### Selection by volume per atom among crystals that contain sulfur

Among 11 crystals that contain sulfur, a crystal with a volume per atom of 29.6 Å³ is sought, within a tolerance of 0.5 Å³. Each candidate is calculated in turn, with PBE in SIESTA. The mean atomic mass is already known for every candidate and is listed below.

| candidate | structure | mean atomic mass (u) |
|---|---|---|
| ZnHg4S5 | I-4m2 | 102.8 |
| CaFeSO | Pmmm | 36.0 |
| Na4Cd2CS2 | P4/mmm | 43.7 |
| ZnHg2Te2S | P3m1 | 125.6 |
| MgZn3S4 | Pm-3m | 43.6 |
| CdHgS2 | R3m | 94.3 |
| Cd5Se3S2 | C2/m | 86.3 |
| Pb6SeS5 | C2/m | 123.5 |
| Mg2SeS | P-4m2 | 39.9 |
| Zn3CdS4 | P3m1 | 54.6 |
| Zn4SO3 | P3m1 | 42.7 |

Among crystals that contain sulfur, a higher mean atomic mass has in earlier results mostly gone with a larger volume per atom, and the selection is made accordingly.

The search began with Zn4SO3. Its volume per atom came out as 14.1 Å³. The value lies below the target. The next calculation was for Pb6SeS5, which has a higher mean atomic mass (123.5 u), and the result was 27.9 Å³. Too low. Following the rule of thumb, ZnHg2Te2S was chosen next for its higher mean atomic mass of 125.6 u, and it gave 31.9 Å³. After three runs, no crystal meeting the condition has been found. The results and the search rule together place the mean atomic mass of the wanted crystal between 123.5 u and 125.6 u, a range that no remaining candidate occupies. Nearest to the target of 29.6 Å³ was Pb6SeS5, with 27.9 Å³.